At which biaxial strain in the (001) plane does the density of Zr3TiN4 (P4/mmm) come to 7.194 g/cm³? We accept results within 0.010 g/cm³. The calculations use LDA in CP2K. The runs are limited to -0.75, 0, +0.75 and +1.5 %.

We begin with a run at 0 %. It gives 7.106 g/cm³.

It is known that stretching a crystal usually lowers its density. The current value is too low, so the next setting was -0.75 %. This run gave 7.191 g/cm³. So the target of 7.194 g/cm³ is met within the tolerance. It took two runs.